The aim here is to find the share of In replaced by Sc at which In2O3 (Pbcn) has a lattice parameter b of 5.396 Å, within 0.010 Å. The lattice parameter b was calculated with PBE in VASP. The setting can take only the values 0, 25, 50, 75 and 100 %, and no other values were available for the calculations.

Starting at 0 %, we obtain 5.593 Å. Because the first run was made at an extreme setting and its value came out too high, the search can move in one direction only. With 25 %, the result is 5.536 Å. Fitting a straight line to the last two points gives an estimate of about 86 %. The next run is at the nearest available setting, 75 %, and gives 5.422 Å. Moving in the same direction, but further, to 100 %, gives 5.369 Å. No available setting meets the tolerance. The results for 75 % and 100 %, which are neighbours, bracket the target of 5.396 Å, and of the two, 75 % comes closest with 5.422 Å. Linear interpolation puts the target at about 87 %.

To make the procedure easier to follow, the runs described above are listed here in the order they were made.

```
share replaced (%)	b (Å)
0	5.593
25	5.536
75	5.422
100	5.369
```